**The biaxial strain in the (001) plane at which Zr3HfO8 (Pm) reaches a target volume per atom**

Runs with PBEsol in GPAW are used to determine the biaxial strain in the (001) plane at which Zr3HfO8 (Pm) has a volume per atom of 11.835 Å³, within 0.030 Å³. The settings open to calculation are limited to -2.4, -1.2, 0, +1.2 and +2.4 %.

A first run at 0 % yields 11.671 Å³. At this stage the result is too low. It is known that stretching a crystal usually gives it more volume, so the search moved to +1.2 %, which gave 11.820 Å³. This lies within the tolerance, so the search ends here.